Here the question is which crystal among 11 crystals that contain lanthanum reaches a density of states near the Fermi level of 0.19 states/eV per atom, within 0.03 states/eV per atom. We calculate the density of states near the Fermi level candidate by candidate with RPBE in GPAW. Before these calculations, all structures were relaxed with a different method, PBEsol. For each candidate we already know the mean atomic mass, as listed below.

| candidate | structure | mean atomic mass (u) |
|---|---|---|
| LaFeO3 | cubic perovskite | 48.6 |
| LaRu2P2 | I4/mmm | 80.6 |
| La2AlFeO6 | P4/mmm | 45.7 |
| LaYTi2O6 | P4/mmm | 42.0 |
| NaLaTaFeO6 | F-43m | 49.5 |
| LaFe2P2 | I4/mmm | 62.5 |
| La2VAlO6 | P4/mmm | 45.2 |
| Ba3LaPb2 | Immm | 160.9 |
| LaNi2P2 | I4/mmm | 63.6 |
| Ba3LaBi2 | Immm | 161.5 |
| LaB2C2 | P4/mbm | 36.9 |

We can guide the search with a trend seen in earlier results for crystals that contain lanthanum: where the mean atomic mass is higher, the density of states near the Fermi level is mostly higher as well.

Our first choice is LaYTi2O6. Its density of states near the Fermi level is 0.41 states/eV per atom. Since we are above the target, the next candidate should have a lower mean atomic mass. We choose LaB2C2, whose mean atomic mass is 36.9 u, and get 0.19 states/eV per atom. With this result the search is over, because this crystal is the one being sought.